**Finding the share of Mn replaced by V that gives Mn3GaCo4 (I4/mmm) a chosen volume per atom**

Which share of Mn replaced by V gives Mn3GaCo4 (I4/mmm) a volume per atom of 11.86 Å³ within 0.01 Å³? Runs with r2SCAN in VASP 6.6.1 answer this. The available settings are limited to 0, 66.7, 83.3 and 100 %.

At 100 %: 11.89 Å³.

83.3 % is tried next, as the first run, made at the outermost setting, came out too high and left settings on one side only. Result: 11.84 Å³. Neither 83.3 % nor 100 %, the two settings whose results enclose 11.86 Å³, is within tolerance. 83.3 % is closer, giving 11.84 Å³. A straight line between them places the target at approximately 90 %.